We look for the biaxial strain in the plane normal to [001] at which TaTlP2O8 (P-3m1) has a minimum direct gap of 3.58 eV, within 0.01 eV, using PBEsol calculations in the unnamed plane-wave code. Calculations are available only at the following settings: -2.91, 0, +0.58 and +0.92 %.

The search begins at 0 %, with a result of 3.41 eV. The result falls short of the target. A second run at +0.92 %, needed to find the direction, yields 3.31 eV. The linear estimate from the last two runs is about -1.56 %. We take -2.91 %, the nearest setting available, and obtain 3.58 eV. Here the result meets the tolerance, and the search ends.